### Finding the pressure that gives WMoTe2S2 (P-6m2) a chosen mean nearest-neighbour distance

For WMoTe2S2 (P-6m2) we are looking for the pressure that gives a mean nearest-neighbour distance of 2.5553 Å, with a tolerance of 0.0010 Å. The calculations use LDA in SIESTA 5.4.2. The list of possible settings is short: 0, 2, 4 and 6 GPa. Nothing outside that list can be run.

First we try 0 GPa. The result is 2.5629 Å. The result is too high. It helps to recall that pressure usually brings the atoms closer together. Following that, we try 2 GPa, which gives 2.5557 Å. That is within the tolerance of the target, so the search ends here.